We ask at which biaxial strain in the (001) plane the mean nearest-neighbour distance of Ti2NbSi2Ge (P2/m) reaches 2.581 Å, within 0.002 Å, and answer with PBEsol calculations in VASP. Here the calculation accepts only a few settings, namely 0, +1.5, +3 and +4.5 %.

We begin at +4.5 %, which gives 2.605 Å. The last value is too high, and stretching a crystal usually moves its atoms apart. So we step to +1.5 %, where the calculation returns 2.580 Å. We are now within the tolerance, so no further run is needed. The search takes two runs in total.